**Screening of nitrogen-doped crystals that contain boron for a target substitution energy**

Calculations with MACE-MPA-0 in MACE are performed on one candidate at a time to find which of 13 nitrogen-doped crystals that contain boron has a substitution energy of 2.6 eV, within 0.2 eV. For each candidate, the change in volume per atom obtained in earlier calculations is given in the table below.

| candidate | crystal structure | defect | change in volume (%) |
|---|---|---|---|
| YB2C2 | P4/mbm | N-doped, cell of 30 atoms | 0.226 |
| Sc3InB | Pm-3m | N-doped, cell of 35 atoms | -1.315 |
| AlMoB | Cmcm | N-doped, cell of 30 atoms | 1.079 |
| LaBO3 | P2_1/m | N-doped, cell of 30 atoms | 1.557 |
| ScB2 | P6/mmm | N-doped, cell of 24 atoms | -1.218 |
| HfB2 | P6/mmm | N-doped, +1.6% biaxial strain in the (0001) plane, cell of 24 atoms | -0.938 |
| LiB2C4 | Cmmm | N-doped, cell of 28 atoms | -1.564 |
| MoB2 | P6_3/mmc | N-doped, cell of 48 atoms | -0.417 |
| Ti4Al2BC | P-3m1 | N-doped, cell of 32 atoms | -0.625 |
| YB2 | P6/mmm | N-doped, −1% biaxial strain in the (0001) plane, cell of 24 atoms | -0.706 |
| YSc3B8 | P6/mmm | N-doped, cell of 24 atoms | -0.721 |
| VB2 | P6/mmm | N-doped, cell of 24 atoms | -0.811 |
| SrHfB2C2 | P-3m1 | N-doped, cell of 24 atoms | 1.273 |

The choice of candidates was guided by earlier results for nitrogen-doped crystals that contain boron, according to which those with a larger change in volume per atom mostly show a higher substitution energy.

1. The search is begun with N-doped YSc3B8, giving 1.3 eV.
2. To raise the result, a crystal with a larger change in volume per atom is selected: N-doped MoB2 (-0.417 %). Its calculation yields 2.7 eV.

This crystal meets the target within the tolerance and is thus the one being looked for.